At which thickness of a film with (100) faces does the surface energy of MgO (P4_2/mnm) reach 0.913 J/m², within 0.008 J/m²? This is determined here through PBE calculations in GPAW. The runs were restricted to 5.6, 8.3, 11.1 and 13.9 Å, and no other settings can be evaluated.

Starting at 11.1 Å, the value obtained is 0.932 J/m². The first value lies above the target. To determine which way to proceed, a second calculation is made at 8.3 Å, giving 0.913 J/m². With this result inside the tolerance, the search stops.